### Finding the share of S replaced by Te that gives Li3NbS4 (P-43m) a target volume per atom

The volume per atom of Li3NbS4 (P-43m) depends on the share of S replaced by Te, and PBEsol runs in GPAW are used to find where it reaches 27.4 Å³, within 0.4 Å³. Only the settings 0, 25, 50, 75 and 100 % are supported for runs.

The first run, at 75 %, gives 32.3 Å³. This is too high, and one run does not show which way to go. A second run at 100 % gives 34.7 Å³. From the last two runs, a linear estimate places the target at about 24 %. At 25 %, the nearest setting available, the result is 28.8 Å³. Drawing a straight line through the last two results puts the target near 7 %. The next run uses 0 % and gives 27.5 Å³. That lies within the tolerance, which ends the search.

For reference, the runs described above appear below in the order of execution.

| share replaced (%) | volume per atom (Å³) |
|---|---|
| 75 | 32.3 |
| 100 | 34.7 |
| 25 | 28.8 |
| 0 | 27.5 |